**A screen of crystals of space group Aem2 for a target maximum zone-centre phonon frequency without LO shift**

The question here is which of 8 crystals of space group Aem2 has a maximum zone-centre phonon frequency without LO shift of 645 cm⁻¹ to within 20 cm⁻¹. We calculate the maximum zone-centre phonon frequency without LO shift candidate by candidate with MACE-MPA-0, using MACE. The table below gives the mean atomic mass of each candidate, which is known beforehand.

| candidate | mean atomic mass (u) |
|---|---|
| LaYMgO4 | 45 |
| LaMgScO4 | 39 |
| TiZnCu2Te4 | 94 |
| Ta3Te2 | 160 |
| LaYCuO4 | 51 |
| LaMgAlO4 | 36 |
| InCuO | 65 |
| ZnCu2PbTe4 | 114 |

Earlier results for crystals of space group Aem2 show that those with a higher mean atomic mass mostly have a lower maximum zone-centre phonon frequency without LO shift, and we use this to guide the choice among them.

For InCuO, the first candidate, we obtain 604 cm⁻¹.

The value lies below the target, so we move to LaYCuO4, whose lower mean atomic mass of 51 u should help. It gives 613 cm⁻¹.

The result falls short of the target, which points to a lower mean atomic mass. We therefore take LaYMgO4 (45 u) and obtain 636 cm⁻¹.

This is close enough to 645 cm⁻¹ to satisfy the tolerance, and we take this crystal as the result.